### The density of Hf3TiB4 (Cmmm) as a function of pressure

The aim is the pressure that brings the density of Hf3TiB4 (Cmmm) to 9.816 g/cm³ within 0.030 g/cm³. The calculations use r2SCAN in VASP. Calculations are available only at 0, 3, 6, 9 and 12 GPa.

The calculation at 0 GPa, the starting point, gives 9.671 g/cm³.
The value so far is too low. Since pressure raises the density, the next run used 6 GPa, which gave 9.984 g/cm³.
From the last two runs, a linear estimate puts the target at about 2.8 GPa. The closest available setting is 3 GPa, which gives 9.831 g/cm³.
This result lies within the tolerance, which ends the search after three runs.